### Finding among crystals that contain oxygen a crystal with a given band gap

Which of 11 crystals that contain oxygen has a band gap of 3.449 eV, within 0.200 eV? The band gap is calculated for one candidate at a time with PBEsol in GPAW. Before these calculations, the structures had been relaxed with a different method, r2SCAN.

The mean atomic mass of each candidate is already known and is listed below.

| candidate | mean atomic mass (u) |
|---|---|
| GeO2 (P4_12_12) | 34.9 |
| CdRh2O4 (spinel) | 54.6 |
| Ir3RuO8 (Immm) | 67.1 |
| Si2GeSnO8 (Pm) | 31.3 |
| InP3O9 (Cc) | 27.1 |
| SiGeO4 (Pc) | 27.5 |
| Ba2SrHf4PbO12 (I4/mmm) | 73.8 |
| LiGeBO4 (I-4) | 22.1 |
| MgCd2O3 (P3m1) | 49.5 |
| HfSi2SnO8 (P2) | 40.1 |
| SiGeO4 (P2/c) | 27.5 |

Earlier results for crystals that contain oxygen show that those with a higher mean atomic mass mostly have a smaller band gap. The next candidate is chosen with this in mind.

The search begins with SiGeO4 (Pc), which gives 4.620 eV.

To bring the value down, the next candidate should have a higher mean atomic mass. The choice is HfSi2SnO8, at 40.1 u, which gives 3.583 eV.

The search is complete after two runs, because this crystal matches the target within the tolerance.